The question is which biaxial strain in the (001) plane brings the in-plane stress of Sn2Pb2Te2SeS (Pm) to −0.30 GPa, with a tolerance of 0.06 GPa. It is answered with PBE calculations in VASP. The available settings are limited to -1, -0.5, +0.5 and +1 %.

Starting at +0.5 %, the result is 0.32 GPa.

The value so far is too high. Since more stretching needs more tensile stress, the next setting is −0.5 %, which gives −0.32 GPa.

With this result the target of −0.30 GPa is met within the tolerance, after two runs in total.